## Selection by mean nearest-neighbour distance within a set of crystals of space group R3m

The aim was to find, among 14 crystals of space group R3m, a crystal whose mean nearest-neighbour distance equals 2.2258 Å to within 0.0400 Å. Each candidate was calculated in turn using PBE in Quantum ESPRESSO 7.5.

For each candidate the mean atomic mass is already available, and the values are listed below.

| candidate | mean atomic mass (u) |
|---|---|
| Ga2AsP | 61.3 |
| Mn2FeCuSb2 | 78.8 |
| NaBiSeS | 85.8 |
| TiWSiC | 68.0 |
| TaBC2 | 53.9 |
| SrCaBr3Cl | 67.1 |
| Al4GaN5 | 24.8 |
| Al2In2AsP3 | 56.4 |
| LiMnO2 | 23.5 |
| CdSiN2 | 42.1 |
| SiC | 20.0 |
| Al5As4P | 46.6 |
| Co2NiRu2Si10 | 44.0 |
| ZrNbSiC | 56.1 |

Earlier data for crystals of space group R3m suggest that the mean atomic mass and the mean nearest-neighbour distance vary together: where the mean atomic mass is higher, the mean nearest-neighbour distance is mostly larger as well. The choice of candidates followed this pattern.

The search started with TaBC2, yielding 1.7964 Å.

Since the value was too low, Mn2FeCuSb2 was calculated next, its mean atomic mass of 78.8 u being higher. The result was 2.5382 Å.

Linear estimation from the two most recent results points to a mean atomic mass of about 68.3 u. Among the remaining crystals, TiWSiC, with 68.0 u, is closest and gave 2.2514 Å.

As the value lies within the tolerance, this is the crystal sought, found after three runs.